## Finding the biaxial strain in the (0001) plane that gives LaAlO3 (R-3c) a target effective electron mass

Using PBE in VASP, I searched for the biaxial strain in the (0001) plane that gives LaAlO3 (R-3c) an effective electron mass of 0.877 mₑ, within 0.020 mₑ. My calculations cover -0.8, 0, +0.8 and +1.6 % and nothing else.

Starting at 0 %, I get 0.969 mₑ.

Too high so far. Since a single run does not fix the direction, I run at -0.8 % as well and get 0.867 mₑ. With this, the search is done. The result is within the tolerance, and it took two runs.